The search covers 11 crystals that contain vanadium. Target: a bulk modulus of 225.44 GPa, tolerance 4.00 GPa. Each candidate is calculated separately with PET-OMat-S in UPET.

Candidate formation energies from earlier calculations are tabulated below.

```
candidate  structure  formation energy (eV/atom)
TiVW2N2         C222                      −0.599
HfVN2            P-6                      −1.235
HfV4N5          I4/m                      −1.212
V4CN3          Pm-3m                      −0.895
ZrVMnOs        F-43m                      −0.242
Ti2VMoSi8       C222                      −0.523
V4MoAs4C        P3m1                      −0.303
ScVGe2        Pmn2_1                      −0.438
HfV7N8          P2/m                      −1.119
Ti2VCr2N5         Cm                      −1.099
Nb2VMoSi8     P4/mmm                      −0.429
```

Within crystals that contain vanadium, earlier results link a higher formation energy to a lower bulk modulus in most cases. The selection relies on this. Starting with HfV4N5, the calculated bulk modulus is 253.47 GPa. The last value is too high. Moving to a higher formation energy, the next candidate is Ti2VCr2N5, with −1.099 eV/atom. It gives 228.34 GPa. Ti2VCr2N5 meets the target with 228.34 GPa, after two runs.